The task in this entry is to find, among 8 crystals that contain oxygen, one whose mean nearest-neighbour distance is 2.16 Å within 0.02 Å. Each candidate is calculated separately with MACE-MPA-0+D3(BJ) in MACE.

The mean atomic mass of each candidate is already known and is listed below.

| candidate | mean atomic mass (u) |
|---|---|
| MgZnO2 (P-3m1) | 30.42 |
| GaInO3 (R3c) | 46.51 |
| Zn2GaIn3O8 (R-3m) | 48.07 |
| AlPO4 (P3_121) | 20.33 |
| Mg5ZnO6 (C2/m) | 23.57 |
| Ba2MgB2O6 (R-3m) | 37.87 |
| CdO (zinc blende) | 64.20 |
| TiSiO4 (F-43m) | 23.32 |

The choice is guided by a trend seen earlier for crystals that contain oxygen. Where the mean atomic mass is higher, the mean nearest-neighbour distance is mostly larger as well. I start with AlPO4 and obtain 1.57 Å. Too low. I therefore pick CdO, whose mean atomic mass is higher at 64.20 u, and obtain 2.21 Å. Too high. I therefore pick Zn2GaIn3O8, whose mean atomic mass is lower at 48.07 u, and obtain 2.05 Å. After three runs, I have not found a suitable crystal. The results and the search rule place the mean atomic mass of the wanted crystal between 48.07 u and 64.20 u, and no candidate left untried lies in that interval. The nearest value I obtained was 2.21 Å, for CdO.